### Finding the strain along [001] under uniaxial stress that gives SnS (Cmcm) its desired uniaxial stress

Calculations with rev-vdW-DF2, performed in VASP 6.6.1, are used to locate the strain along [001] under uniaxial stress at which SnS (Cmcm) has a uniaxial stress of -1.530 GPa, within 0.200 GPa. Calculations are available only at the following settings: -2.4, -1.2, +1.2 and +2.4 %.

The search begins at -1.2 %, where the result is -0.791 GPa. It is well established that more stretching needs more tensile stress. As the current result was too high, the setting -2.4 % was the sensible next choice, and it returned -1.614 GPa. This meets the target within the tolerance, and two runs were needed in all. Interpolation suggests that the precise value of -1.530 GPa lies at around -2.28 %.